## Which of the crystals of space group P2_1/c has the density I want?

I had 15 crystals of space group P2_1/c and wanted one with a density of 4.797 g/cm³, give or take 0.100 g/cm³. Using rev-vdW-DF2 in VASP, I calculated the density for one candidate after another.

Each candidate's mean atomic mass was available before the search:

| candidate | mean atomic mass (u) |
|---|---|
| TeH3CCl3 | 31.12 |
| Sn2SeS | 87.11 |
| SiS2 | 30.74 |
| SiBr4 | 69.54 |
| LiH2NO3 | 10.14 |
| Ge2SeS | 64.07 |
| SnBr4 | 87.67 |
| InCl3 | 55.29 |
| As2S3 | 49.20 |
| PdSeS | 72.48 |
| Se | 78.97 |
| Sn5O6 | 62.69 |
| InI3 | 123.88 |
| GeSnS2 | 63.86 |
| ZnSnN2 | 53.03 |

Earlier results for crystals of space group P2_1/c show that those with a higher mean atomic mass mostly have a higher density, and I used this to guide my choice.

The search opens with TeH3CCl3, whose density turns out to be 2.790 g/cm³.

That is too low, so next comes a crystal with a higher mean atomic mass: PdSeS, with 72.48 u. It gives 5.888 g/cm³.

The linear estimate from the last two results is a mean atomic mass of about 57.91 u. InCl3, with 55.29 u, is nearest among those left and gives 3.239 g/cm³.

Drawing a straight line through the last two results, I expect the target near a mean atomic mass of 65.40 u. The closest candidate left is Ge2SeS, at 64.07 u, which gives 4.773 g/cm³.

So this is the crystal the search was meant to find.